One at a time, 13 crystals that contain fluorine are calculated with PET-MAD-S 1.6+D3(BJ) in UPET 0.3.1 until one reaches a maximum zone-centre phonon frequency without LO shift of 547.7 cm⁻¹, within 10.0 cm⁻¹.

Earlier calculations give the mean nearest-neighbour distance of each candidate:

| candidate | structure | mean nearest-neighbour distance (Å) |
|---|---|---|
| TiNF | half-Heusler | 2.113 |
| RbLaF4 | R-3m | 2.439 |
| ZrHfF8 | P2 | 2.104 |
| LuAgNF | R3m | 2.301 |
| Ag5Cl4F | I4/mmm | 2.505 |
| Rb2MgZnF6 | P4/mmm | 2.192 |
| Sr2CaF6 | P-3m1 | 2.411 |
| CsNa2ScF6 | I4/m | 2.190 |
| AgBiF4 | R-3m | 2.345 |
| Cs2CdCl2F2 | P4/mmm | 2.629 |
| AuSbF4 | Cmmm | 2.219 |
| MoAsF | R3m | 2.292 |
| AgHF2 | R-3m | 1.461 |

Earlier results for crystals that contain fluorine show that a larger mean nearest-neighbour distance mostly goes with a lower maximum zone-centre phonon frequency without LO shift. This guides the choice. The first candidate is TiNF, with a maximum zone-centre phonon frequency without LO shift of 557.8 cm⁻¹. Since the result lies above the target, CsNa2ScF6 comes next, with a larger mean nearest-neighbour distance of 2.190 Å. Its value is 553.8 cm⁻¹. This crystal fits the target, and no further candidates are needed.